A transverse speed of sound of 4.777 km/s, within 0.100 km/s, is sought among 11 crystals of space group P4/nmm. The transverse speed of sound of each candidate is obtained separately from a SevenNet-l3i5 calculation in SevenNet 0.13.0. The table below lists the mean nearest-neighbour distance for each candidate, taken from earlier calculations.

| candidate | mean nearest-neighbour distance (Å) |
|---|---|
| ThTeO | 2.7227 |
| Sc2TaNbRu4 | 2.7462 |
| ZrNbC2 | 2.2557 |
| ZnAlFe2Co4 | 2.4524 |
| SrAlP | 2.5232 |
| ZrHfN2 | 2.2413 |
| CaGaO | 2.3742 |
| LaZnSbO | 2.5812 |
| Mg3SiO5 | 1.8127 |
| MgCdO2 | 2.1377 |
| ScHfN2 | 2.2157 |

Earlier results for crystals of space group P4/nmm show that those with a larger mean nearest-neighbour distance mostly have a lower transverse speed of sound, and this guides the choice of candidates.

First to be calculated is ThTeO, which comes out at 1.937 km/s. As the result is too low, the search moves to a smaller mean nearest-neighbour distance and takes MgCdO2 (2.1377 Å), which comes out at 3.101 km/s. That is too low, so a crystal with a smaller mean nearest-neighbour distance is chosen next: Mg3SiO5, whose mean nearest-neighbour distance is 1.8127 Å. It gives 4.842 km/s. With this the result falls inside the tolerance, which identifies the crystal that was looked for.